Search among 10 crystals that contain gallium for a band gap of 3.0 eV, within 0.1 eV. Each band gap is calculated separately, with revPBE in FLEUR MaX-R8.1. The crystal structures were relaxed beforehand with a different method, PBE.

The mean atomic mass of each candidate is already known:

| candidate | structure | mean atomic mass (u) |
|---|---|---|
| Ga3InN4 | P-43m | 47.5 |
| MnGa | P4/mmm | 62.3 |
| AlGaBN3 | P3m1 | 24.9 |
| AlGaIn2O6 | R3 | 42.2 |
| GaNiCuPd | F-43m | 74.6 |
| Ga2O3 | R-3c | 37.5 |
| AlGaO3 | C2/m | 28.9 |
| Ga6AgAu | R-3m | 90.4 |
| GaAlSb2 | R3m | 85.1 |
| AlGaAsN | R3m | 46.4 |

Earlier data on crystals that contain gallium help here. Those with a higher mean atomic mass tend to have a smaller band gap. So the mean atomic mass points to the next candidate.

For GaNiCuPd, the first candidate, the calculation gives 0.0 eV. The value falls short. The choice moves to a lower mean atomic mass: AlGaBN3, at 24.9 u. It gives 3.0 eV. This is the crystal that was sought.